Candidates are drawn from 11 crystals of three elements, and for each in turn the formation energy is calculated with PBE in Quantum ESPRESSO 7.5. The aim is a value of -1.142 eV/atom, within 0.080 eV/atom. The following table gives, for each candidate, the mean nearest-neighbour distance as found in earlier calculations.

| candidate | structure | mean nearest-neighbour distance (Å) |
|---|---|---|
| TiGeO3 | P4mm | 1.916 |
| YIn4N5 | Immm | 2.344 |
| GaBO3 | R-3c | 1.512 |
| AlPO4 | P3_221 | 1.578 |
| GaCuO2 | P4/mmm | 2.065 |
| HfTiSi2 | Pmc2_1 | 2.539 |
| Cs3K2Cl5 | P4/mmm | 3.489 |
| MgCuSb | half-Heusler | 2.701 |
| Zr4CoAg | I422 | 2.782 |
| ZnHg2Te3 | C2 | 2.714 |
| ScAlP2 | P3m1 | 2.430 |

Earlier results for crystals of three elements show that those with a larger mean nearest-neighbour distance mostly have a higher formation energy. This guides the choice of candidate. The search begins with YIn4N5, which gives -0.101 eV/atom. The result exceeds the target. The next candidate is therefore AlPO4, whose mean nearest-neighbour distance is smaller at 1.578 Å, and it yields -2.624 eV/atom. Drawing a straight line through the two latest results gives a mean nearest-neighbour distance of roughly 2.028 Å. GaCuO2, with 2.065 Å, is nearest among those remaining and returns -0.791 eV/atom. From the last two results, a linear estimate suggests a mean nearest-neighbour distance of about 1.972 Å. The remaining candidate nearest to this is TiGeO3 (1.916 Å), giving -2.178 eV/atom. The search ended without a match. On the results so far and the rule that guided the search, the wanted crystal should have a mean nearest-neighbour distance between 1.916 Å and 2.065 Å, but none of the untried candidates falls within that range. The closest result was that of GaCuO2, at -0.791 eV/atom.